Runs with r2SCAN in VASP are used to determine the shear strain between [100] and [001] at which NbSi2 (I4/mmm) has a mean nearest-neighbour distance of 2.611 Å, within 0.003 Å. Results can only be obtained for 0, +2.25, +4.5 and +6.75 %.

A first run at 0 % yields 2.679 Å. A value above the target from the first run, taken at an end of the range, leaves only one direction open. Next in that direction is +2.25 %, with a result of 2.656 Å. The last two runs, joined by a straight line, reach the target at approximately +6.7 %. The next run is therefore at +6.75 %, which gives 2.610 Å. This meets the target within the tolerance, so the search is complete after three runs.

The runs discussed, in the order in which they were done:

| strain (%) | mean nearest-neighbour distance (Å) |
|---|---|
| 0 | 2.679 |
| 2.25 | 2.656 |
| 6.75 | 2.610 |